Goal: a minimum direct gap of 3.150 eV (tolerance 0.030 eV) for Si3Ge3N8 (Pm), by adjusting the biaxial strain in the (010) plane. Method: PBE in SIESTA 5.4.2. Structural relaxation was done separately, with PBEsol, before these runs. My runs are restricted to a fixed set of settings, namely 0, +0.75, +1.5 and +2.25 %.

I started at +1.5 % and obtained 2.935 eV. The value is below the target. To find the direction, I tried 0 %, which gave 3.327 eV.

From a straight line through the last two runs I expected the target near +0.68 %. The run at +0.75 %, the nearest setting, gave 3.141 eV. The result lies within the tolerance of the target, so no further runs are needed.